The task is to find the pressure at which YScAlN3 (I4mm) has a minimum direct gap of 0.45 eV, within 0.01 eV. The runs use PBE in Quantum ESPRESSO. At settings other than 0, 3, 6, 9 and 12 GPa, no runs are possible.

At 0 GPa, the first run gives 0.60 eV.

Result of the first run: too high, at an extreme setting. That leaves the settings on one side only. Next: 3 GPa, which gives 0.55 eV.

By a linear estimate from the last two runs, the target lies near 9.0 GPa. The closest setting available, 9 GPa, gives 0.45 eV.

Since this lies within the tolerance of the target value, no further runs are needed.